A target mean nearest-neighbour distance among crystals of three elements

Our search covers 8 crystals of three elements. The target is a mean nearest-neighbour distance of 2.6851 Å with a tolerance of 0.0400 Å. Each step is one calculation with rev-vdW-DF2 in VASP. We start from what is known. The following table lists the mean atomic mass of each candidate.

| candidate | structure | mean atomic mass (u) |
|---|---|---|
| TiTeS | P3m1 | 69.18 |
| NbSbBr | P-6m2 | 98.19 |
| SnTeS | P-6m2 | 92.79 |
| GeSnS4 | P-3m1 | 53.26 |
| SnIBr | P3m1 | 108.50 |
| Sc2B3N5 | Fmm2 | 19.24 |
| MgGeN2 | P3m1 | 31.24 |
| Sn2Se3S | P3m1 | 84.40 |

In earlier results for crystals of three elements, crystals with a higher mean atomic mass mostly show a larger mean nearest-neighbour distance. The choice of candidate follows this trend.

We start the search with TiTeS and obtain 2.6015 Å. We are below the target, so the next crystal should have a higher mean atomic mass. Sn2Se3S fits, with 84.40 u, and gives 2.6989 Å. The result lies within the tolerance, so we have found the crystal we wanted after two runs.